This memo describes a search among 10 sheets that contain sulfur for a crystal whose electron affinity is 4.3 eV, within 0.1 eV. Each candidate is calculated in turn with r2SCAN in the unnamed plane-wave code. The crystal structures had been relaxed with PBE+D3(BJ) before these calculations were run.

The following table gives the band gap of the candidates, based on earlier calculations.

| candidate | form | band gap (eV) |
|---|---|---|
| NiPS3 | single layer | 0.814 |
| Sb2TeSeS | 3 layers | 0.678 |
| In2SeS | 2 layers | 1.609 |
| SnS2 | 2 layers | 1.761 |
| TiSnS4 | single layer | 0.286 |
| MgTiP2S6 | 2 layers | 0.308 |
| MnS2 | turned 180°, S over S | 0.193 |
| GeSeS | single layer | 0.192 |
| WMoS4 | 3 layers | 1.123 |
| Hf2Se3S | 3 layers | 0.772 |

Among sheets that contain sulfur, a larger band gap has mostly gone together with a smaller electron affinity in earlier results, and the search uses this to choose the next candidate.

We start with Sb2TeSeS, which gives 4.7 eV. The result is above the target. We therefore move to a crystal with a larger band gap, namely WMoS4 (1.123 eV), which gives 4.3 eV. This is the crystal the search was looking for.